For CdS (zinc blende), the volume per atom is varied until the pressure is 1.2 GPa within 0.1 GPa. Each run is a revPBE+D4 calculation in VASP. Possible settings: 24.474, 24.642, 24.773, 24.973 and 25.472 Å³ only.

A first calculation at 24.474 Å³ yields 1.6 GPa.
Current result too high, and a smaller volume means a higher pressure, so the search moves to 24.642 Å³. Result: 1.2 GPa.
The search ends with this run, as the result lies within the tolerance.